### Selecting among crystals of space group P3m1 by elastic constant C12

To find which of 12 crystals of space group P3m1 reaches an elastic constant C12 of 78 GPa within 6 GPa, the candidates are calculated one after another with SevenNet 0.13.0 at the SevenNet-l3i5 level.

The mean nearest-neighbour distance of each candidate is known from earlier calculations and is listed in the following table.

\begin{tabular}{lr}
\hline
candidate & mean nearest-neighbour distance (Å) \\
\hline
ScInN2 & 2.14 \\
MoGeSnC & 2.18 \\
MgZn2S3 & 2.37 \\
SiSnPbC & 2.23 \\
Mn4SeS3 & 2.45 \\
K2Ge2CS & 2.54 \\
MgZnTe2 & 2.73 \\
MgHg2S3 & 2.53 \\
AlCoCuIr & 2.54 \\
CdCu2O3 & 2.01 \\
MgCd2S3 & 2.52 \\
TiMo3CN3 & 2.17 \\
\hline
\end{tabular}

For crystals of space group P3m1, earlier results show that the mean nearest-neighbour distance and the elastic constant C12 mostly move in opposite directions, with a larger mean nearest-neighbour distance usually coinciding with a lower elastic constant C12, and the search made use of this.

The first calculation, for Mn4SeS3, returns 61 GPa. Because the last value is too low, MgZn2S3 is chosen next for its smaller mean nearest-neighbour distance of 2.37 Å, yielding 47 GPa. The value for MgZn2S3 departs from the target rather than approaching it, a reminder that the mean nearest-neighbour distance is not the only factor involved. Since the target is undershot, the next candidate is SiSnPbC, whose mean nearest-neighbour distance is smaller at 2.23 Å, and it returns 38 GPa. That SiSnPbC moves the result away from the target shows the limits of the rule of thumb, since the mean nearest-neighbour distance is not all that counts. Because the last value is too low, ScInN2 is chosen next for its smaller mean nearest-neighbour distance of 2.14 Å, yielding 122 GPa. The linear estimate points to a mean nearest-neighbour distance of about 2.19 Å, and among the crystals still available MoGeSnC, at 2.18 Å, lies closest. It gives 79 GPa. At 79 GPa, MoGeSnC meets the target, completing the search in five runs.